Which of 16 crystals that contain sulfur has a mean nearest-neighbour distance of 2.3912 Å, to within 0.0090 Å? We calculate the mean nearest-neighbour distance one candidate at a time with Stillinger-Weber in LAMMPS 22 Jul 2025. The mean atomic mass is already known for every candidate and is listed below.

```
candidate,mean atomic mass (u)
Zn5CdS6 (Cm),52.6
Zn3CdSeS3 (P3m1),60.5
Cd3SeS2 (I-4m2),80.1
Cd2TeS (Pmn2_1),96.1
Zn6TeSe3S2 (C2),68.4
Zn3HgSeS3 (Pm),71.5
Hg4SeS3 (Cm),122.2
Zn4TeSe2S (P1),72.4
Zn6Cd2SeS7 (P3m1),57.5
Hg4TeS3 (Cm),128.3
ZnCd3Se2S2 (Cmm2),78.1
Zn2Cd4Te4SeS (C2),100.2
Hg7Se2S5 (R3m),123.0
Zn3Cd5SeS7 (P3m1),66.3
Zn2Cd5S7 (R3m),65.5
Cd12TeSeS10 (P1),78.2
```

In earlier results for crystals that contain sulfur, a higher mean atomic mass usually came with a larger mean nearest-neighbour distance. The search makes use of this.

1. We start with Zn4TeSe2S, which gives 2.4356 Å.
2. We need a lower value, so we choose Zn3CdSeS3 with its lower mean atomic mass of 60.5 u. It gives 2.3866 Å.

This is the crystal we were after, which ends the search after two runs.